Using PET-MAD-S 1.6 as run in UPET 0.3.1, calculations are performed for Si2GeSn (Pmm2) at several values of the biaxial strain in the (001) plane until its density lies within 0.01 g/cm³ of 4.21 g/cm³. The calculations are possible at the settings 0, +1, +2 and +3 % and at no others.

Starting at +3 %, the calculation returns 4.13 g/cm³. So far the value is too low. Since stretching a crystal usually lowers its density, the next setting should lie on the side that corrects this, and +2 % was chosen. It gave 4.17 g/cm³.

Drawing a straight line through the last two runs places the target near +1.0 %. The closest setting that can be used is +1 %, and there the result is 4.21 g/cm³. The value now agrees with the target of 4.21 g/cm³ within the tolerance, and the search is complete after three runs.

The runs discussed so far are summarised in the table below, which keeps the order in which they were performed.

```
strain (%)  density (g/cm³)
3                      4.13
2                      4.17
1                      4.21
```